### Searching over the biaxial strain in the (0001) plane for a wanted density of Mo3SnS8 (P-6m2)

Here we search for the biaxial strain in the (0001) plane that gives Mo3SnS8 (P-6m2) a density of 4.80 g/cm³, to within 0.01 g/cm³. The calculations are done with r2SCAN+D3(BJ), using VASP 6.6.1. The settings available to us are limited to -0.5, 0, +0.5 and +1 %, so the search has to stay within these values.

To start, we run the calculation at -0.5 %. It gives 4.88 g/cm³.

At this point the result is too high. Here a basic fact helps us: stretching a crystal usually lowers its density. Following it, we choose +0.5 % for the next run and obtain 4.80 g/cm³.

That result lies within the tolerance, and we can stop here. The search took two runs.